Among 9 crystals with the rutile structure, which one comes to a minimum direct gap of 1.55 eV, within 0.20 eV? To find out, PBEsol calculations are run in the unnamed plane-wave code, one crystal at a time.

Earlier calculations give the following values of formation energy for the candidates.

| candidate | formation energy (eV/atom) |
|---|---|
| GeO2 | -1.75 |
| ThO2 | -3.73 |
| CaF2 | -3.89 |
| MgH2 | -0.21 |
| SiO2 | -2.78 |
| TiO2 | -3.11 |
| MgF2 | -3.54 |
| HfO2 | -3.51 |
| SnO2 | -1.74 |

To choose among the candidates, we use what earlier results show for crystals with the rutile structure: a higher formation energy mostly comes with a smaller minimum direct gap. The search begins with SnO2, whose minimum direct gap is 0.92 eV. Too low, so a lower formation energy is wanted next. GeO2, with -1.75 eV/atom, gives 1.57 eV. Since this lies within the tolerance, the search ends with this crystal.